We search 12 crystals of three elements for a minimum direct gap of 2.01 eV, allowing 0.04 eV. The candidates are calculated one after another with PBEsol, using SIESTA. All crystal structures had first been relaxed with PBE+D3(BJ), and the calculations start from these. For all candidates, the mean atomic mass is known in advance:

| candidate | structure | mean atomic mass (u) |
|---|---|---|
| WMoS4 | P-6m2 | 68 |
| LaTaCl8 | P2 | 60 |
| Mo2Se3S | Pmn2_1 | 77 |
| W2SeS3 | Cm | 90 |
| Mo2Se3S | P3m1 | 77 |
| MoSeS | P6_3mc | 69 |
| ZrHf3Se8 | C2/m | 105 |
| ScTaCl8 | P2 | 51 |
| YTaCl8 | P2 | 55 |
| ZnSnO2 | P4mm | 54 |
| Mo2Se3S | P-6m2 | 77 |
| Al4SeS3 | P3m1 | 35 |

The choice is guided by earlier results for crystals of three elements, in which a higher mean atomic mass mostly comes with a smaller minimum direct gap.

First, Mo2Se3S (Pmn2_1) is calculated. The result is 1.18 eV.

This is too low, so the next candidate should have a lower mean atomic mass: ScTaCl8, with 51 u. It gives 1.99 eV.

This crystal meets the target of 2.01 eV within the tolerance, so it is the one we wanted.